From a set of 13 crystals of space group R3, a crystal with a formation energy of -2.82 eV/atom, within 0.10 eV/atom, is to be found by successive PBEsol calculations with the unnamed plane-wave code. Earlier calculations provide the mean nearest-neighbour distance of every candidate, and these values are collected below.

```json
[
  {"candidate": "Cd6Se5S", "mean nearest-neighbour distance (Å)": 2.5871},
  {"candidate": "Nb3V3CoRh", "mean nearest-neighbour distance (Å)": 2.4771},
  {"candidate": "SrSiAs", "mean nearest-neighbour distance (Å)": 2.6759},
  {"candidate": "CrW3Mo2N6", "mean nearest-neighbour distance (Å)": 2.1120},
  {"candidate": "Ru4SiGe3", "mean nearest-neighbour distance (Å)": 2.4227},
  {"candidate": "Y2ScAlO6", "mean nearest-neighbour distance (Å)": 2.0187},
  {"candidate": "ZrHf3W2N6", "mean nearest-neighbour distance (Å)": 2.2165},
  {"candidate": "LuAl2GaO6", "mean nearest-neighbour distance (Å)": 1.9269},
  {"candidate": "Lu3Ga4InO12", "mean nearest-neighbour distance (Å)": 2.0104},
  {"candidate": "MnCrIr6Si8", "mean nearest-neighbour distance (Å)": 2.3798},
  {"candidate": "KNaSb2O6", "mean nearest-neighbour distance (Å)": 2.0909},
  {"candidate": "Co3RuSi3Ge", "mean nearest-neighbour distance (Å)": 2.3285},
  {"candidate": "Al3GaO6", "mean nearest-neighbour distance (Å)": 1.8726}
]
```

Among crystals of space group R3, a higher formation energy has mostly been found together with a larger mean nearest-neighbour distance in earlier work. The selection is guided accordingly.

Cd6Se5S is calculated first and gives -0.58 eV/atom.

The result lies above the target, and the next candidate is therefore KNaSb2O6, whose mean nearest-neighbour distance is smaller at 2.0909 Å. A value of -1.65 eV/atom is obtained.

The value exceeds the target, so a candidate with a smaller mean nearest-neighbour distance is chosen. For Al3GaO6 (1.8726 Å), -2.80 eV/atom is obtained.

This result is within the tolerance, so this crystal was identified as the one sought.